Objective: find the biaxial strain in the (0001) plane at which the in-plane stress of Zr2Ti3N5 (R-3m) reaches 12.3 GPa, within 1.0 GPa. Method: MACE-MPA-0 calculations in MACE. Runs are available only at the following settings: -3, -1.5, +1.5 and +3 %.

At +1.5 %, the first result is 6.0 GPa.

More stretching needs more tensile stress. With the value too low, this points to +3 % as the next setting. Result: 11.8 GPa. This satisfies the tolerance, so no further runs are needed. Total: two runs.